Using UPET at the PET-OMAD-S level, we looked for a crystal among 13 crystals of two elements whose maximum zone-centre phonon frequency without LO shift is 491.6 cm⁻¹, within 20.0 cm⁻¹, one calculation at a time.

Previous calculations provide the mean nearest-neighbour distance for every candidate, listed below.

```
candidate	structure	mean nearest-neighbour distance (Å)
Si3Ge	P-6m2	2.364
V3Pt	Pm-3n	2.446
CaN2	I4/mmm	1.607
Pd8Mo	I4/mmm	2.680
ZnAl	WC type	2.806
Sr2Sn	Pnma	3.338
K3Bi	P6_3/mmc	3.566
CdTe	P6_222	2.838
Pd2Pt3	C2/m	2.733
TaN	WC type	2.216
ZrAg2	I4/mmm	2.866
PdSi2	fluorite	2.492
LaCl3	P6_3/m	2.959
```

Going by earlier results for crystals of two elements, candidates with a larger mean nearest-neighbour distance should mostly have a lower maximum zone-centre phonon frequency without LO shift, so the choice is made on that basis.

The first candidate is LaCl3, with a maximum zone-centre phonon frequency without LO shift of 210.9 cm⁻¹. Below the target, hence a smaller mean nearest-neighbour distance: Pd8Mo, with 2.680 Å, gives 217.2 cm⁻¹. Since the value falls short, we chose Si3Ge, with a smaller mean nearest-neighbour distance of 2.364 Å, and obtained 488.9 cm⁻¹. So this is the one, and the search is complete after three runs.